For AgI (rock salt), we seek the isotropic strain that yields a band gap of 0.51 eV to within 0.06 eV, by means of PBE calculations in the unnamed code. The settings considered here are limited to -4.02, -0.7, 0 and +3.29 %.

An initial run at 0 % yields 0.72 eV. The value is too high. Since one run alone does not show which way to proceed, a further run is made at +3.29 %, which yields 0.93 eV.

A straight line through the last two runs reaches the target at approximately -3.29 %. The nearest available setting, -4.02 %, gives 0.38 eV. A linear estimate based on the last two runs places the target near -2.29 %. The closest setting available is -0.7 %, which yields 0.67 eV. The target of 0.51 eV is bracketed by the neighbouring settings -4.02 % and -0.7 %, but both results lie outside the tolerance. The best available setting is -4.02 %, which gives 0.38 eV, and a straight-line interpolation puts the target at approximately -2.53 %.